Dependence of the mean nearest-neighbour distance of CoCl3 (P6_3/mcm) on the share of Cl replaced by Br

To find the share of Cl replaced by Br for which the mean nearest-neighbour distance of CoCl3 (P6_3/mcm) is 2.334 Å (within 0.008 Å), I ran a series of rev-vdW-DF2 calculations in VASP 6.6.1. Only 0, 16.7, 66.7, 83.3 and 100 % can be used as settings.

The first run, at 0 %, gives 2.239 Å. The value from the first run, taken at an end of the range, was too low. The settings left to try all lie on the same side of it. Of these, 66.7 % is next, with a result of 2.316 Å.

A straight line through the last two runs reaches the target at about 82 %. The nearest available setting is 83.3 %, which gives 2.339 Å. The value is within the tolerance, so the search was complete after three runs.